## A search of crystals that contain hydrogen for a given band gap

The target is a band gap of 3.39 eV, within 0.20 eV. The candidates are 14 crystals that contain hydrogen. They are calculated one after the other with TPSS in VASP 6.6.1. Below are the candidates with their volume per atom, taken from earlier calculations.

```
candidate        volume per atom (Å³)
CaGaSiH (P3m1)                 16.999
LiH (rock salt)                 7.542
GeH (P4_2/mmc)                 12.085
MoH (P4_2/mmc)                  9.459
K2PtH6 (Fm-3m)                 15.431
TiH (P4_2/mmc)                  9.803
CaGaGeH (P3m1)                 17.450
CaGaSnH (P3m1)                 20.253
KH (rock salt)                 22.972
BaSrH4 (P4/mmm)                18.829
RbKH2 (P4/mmm)                 25.342
TiH2 (fluorite)                 7.122
LaH2 (fluorite)                14.871
IrHS2 (R3m)                    17.126
```

For crystals that contain hydrogen, volume per atom and band gap mostly rise together in earlier results. A larger volume per atom thus points to a larger band gap. This rule is limited to crystals that contain hydrogen.

1. First comes TiH2. The calculated band gap is 0.00 eV.
2. This is too low. The next candidate should have a larger volume per atom. BaSrH4, at 18.829 Å³, gives 1.17 eV.
3. Since the result is too low, the next choice is RbKH2, with a larger volume per atom of 25.342 Å³. The calculation gives 3.31 eV.

This is within the tolerance. The search is complete.